**Selecting among films with (110) faces a crystal with a prescribed surface energy**

Among 11 films with (110) faces, one is sought whose surface energy equals 0.7 J/m² within 0.1 J/m². The candidates are calculated one after the other with PET-OMAD-S+D3(BJ) in UPET 0.3.1.

Earlier calculations give the following values of mean nearest-neighbour distance for the candidates.

| candidate | crystal structure | film | mean nearest-neighbour distance (Å) |
|---|---|---|---|
| ScAlN2(110) | P4/mmm | 10.7 Å | 2.07 |
| BP(110) | zinc blende | 16.0 Å | 1.93 |
| HfO2(110) | Pca2_1 | 3.6 Å | 1.97 |
| MgO(110) | rock salt | 22.5 Å | 2.07 |
| AlSb(110) | zinc blende | 19.6 Å | 2.63 |
| ScInN2(110) | P4/mmm | 9.0 Å | 2.21 |
| AlP(110) | zinc blende | 17.5 Å | 2.34 |
| LiBO2(110) | I-42d | 4.5 Å | 1.52 |
| SnO2(110) | rutile | 6.7 Å | 2.01 |
| BaTe(110) | rock salt | 14.7 Å | 3.36 |
| AgGaS2(110) | I-42d | 8.0 Å | 2.29 |

Among films with (110) faces, the surface energy has in earlier results mostly fallen as the mean nearest-neighbour distance rises, and the search is guided accordingly.

The first crystal calculated is LiBO2(110), with a result of 1.2 J/m². As the value exceeds the target, the next candidate should have a larger mean nearest-neighbour distance. This is BP(110), at 1.93 Å, which gives 2.7 J/m². Against the rule of thumb, the result for BP(110) lies further from the target. Evidently the mean nearest-neighbour distance does not account for everything, and the search goes on. To lower the result, the search moves to a larger mean nearest-neighbour distance: BaTe(110), with 3.36 Å, gives 0.7 J/m². This lies within the tolerance, and the crystal is accordingly the one sought.